The question here is at which biaxial strain in the (001) plane the strain normal to the plane of K3TaO8 (I-42m) reaches −0.863 %, within 0.100 %, and we answer it with r2SCAN calculations in VASP. The settings open to us are -1.6, -0.8, +0.8 and +1.6 %, and no runs are possible in between.

Starting from −1.6 %, the result is 1.144 %. Our current value is too high. Physics points the way here: a crystal that is stretched in a plane usually gets thinner across it. Following that, we moved to +0.8 % and obtained −0.421 %. Fitting a straight line through the two most recent results gives about +1.48 %, and the nearest setting, +1.6 %, yields −0.851 %. This meets the tolerance, and the search is finished.